Calculations with PBEsol in the unnamed plane-wave code are made, candidate by candidate, to find which of 12 crystals that contain molybdenum reaches a formation energy of -0.69 eV/atom within 0.04 eV/atom.

Listed below is the volume per atom of every candidate, as known from earlier calculations.

```
candidate          volume per atom (Å³)
WMo2 (Fmmm)                      15.450
AlCuMo (Imma)                    13.299
MoSnO4 (I4_1md)                  11.747
CoMo (Pmma)                      12.478
LuVMo2 (P2/m)                    16.530
Pd2Mo (I4/mmm)                   14.808
TiNbCo8Mo2 (P3m1)                11.777
HfMoC (P3m1)                     13.803
ZrNbMo2 (Heusler)                17.043
TaWMoN3 (P-6m2)                  10.207
Ni4Mo (I4/m)                     11.222
TaMoN2 (P-6)                     10.946
```

For crystals that contain molybdenum, earlier results indicate that the formation energy is mostly higher where the volume per atom is larger. Candidates are chosen accordingly.

The first candidate is Ni4Mo, with a calculated formation energy of -0.11 eV/atom. A smaller volume per atom is sought because the last value is too high. The candidate TaWMoN3 (10.207 Å³) is taken and gives -0.69 eV/atom. For TaWMoN3, the -0.69 eV/atom obtained lies within the tolerance, so TaWMoN3 is taken as the answer.